## Searching crystals that contain beryllium for a target minimum optical phonon frequency

The question is which of 13 crystals that contain beryllium has a minimum optical phonon frequency of 99.1 cm⁻¹, within 9.0 cm⁻¹. We calculate the minimum optical phonon frequency one candidate at a time with PBEsol in VASP 6.6.1.

Here is the bulk modulus of each candidate, taken from earlier calculations:

```
candidate           bulk modulus (GPa)
BeO (P4_2/mnm)                     204
ZrBeSi (P6_3/mmc)                  147
MgBeHg2Te4 (P3m1)                   43
Zn2BeS3 (P3m1)                      83
TiBeSi (P6_3/mmc)                  143
BeCd2HgTe4 (Pmm2)                   45
ZnBeS2 (Pmc2_1)                     87
Be5Pt (F-43m)                      174
BeCd3Se2S2 (Cmm2)                   63
BeAl2SiAs4 (I-42m)                  76
BeSnP2 (I-42d)                      78
BeCuS2 (P-4m2)                      94
Mg3Be2Se4S (I-4m2)                  61
```

Among crystals that contain beryllium, those with a higher bulk modulus mostly have a higher minimum optical phonon frequency as well, judging by earlier results. That shapes which candidate we try. For the first candidate, BeCuS2, the minimum optical phonon frequency is 152.4 cm⁻¹. Above target, so on to BeCd3Se2S2, where the bulk modulus is lower (63 GPa). It gives 47.9 cm⁻¹. A linear estimate from the last two points lands at about 78 GPa for bulk modulus. The closest remaining candidate is BeSnP2 (78 GPa), which gives 98.2 cm⁻¹. This crystal fits the requirement, which wraps up the search after three runs.